Which of 10 crystals of space group R32 has a longitudinal speed of sound of 5.5 km/s, within 0.2 km/s? The longitudinal speed of sound is calculated for one candidate at a time with MACE-MPA-0+D3(BJ) in MACE.

The table lists the known mean atomic mass of every candidate.

```
candidate  mean atomic mass (u)
CdSnO3                     55.8
AlGaSe3                    66.7
ScAlO3                     24.0
ScAl5N6                    22.0
MgSiO3                     20.1
YScO3                      36.4
ScInO3                     41.6
YAlO3                      32.8
ScGaO3                     32.5
YGaO3                      41.3
```

Earlier calculations on crystals of space group R32 show mean atomic masses and longitudinal speeds of sound mostly moving in opposite directions: a higher mean atomic mass tends to come with a lower longitudinal speed of sound. The search relies on this. We begin with YGaO3. Its longitudinal speed of sound comes out as 6.7 km/s. The value is too high. Moving to a higher mean atomic mass, we take CdSnO3, whose mean atomic mass is 55.8 u, and obtain 5.5 km/s. This crystal is the one that was looked for, so the search ends after two runs.